# Which thickness of a film with (10-10) faces gives AlP (wurtzite) the wanted minimum direct gap

Which thickness of a film with (10-10) faces puts the minimum direct gap of AlP (wurtzite) at 2.272 eV, allowing 0.005 eV either way? Runs with r2SCAN+rVV10 in the unnamed plane-wave code provide the answer. The calculations could be run only at 6.7, 10, 13.4 and 16.7 Å.

At 10 Å, the first calculation yields 2.322 eV. Too high, then. One point alone does not reveal the direction, so the next run is at 16.7 Å. It returns 2.270 eV. It lies within the tolerance of the target. No further run is needed.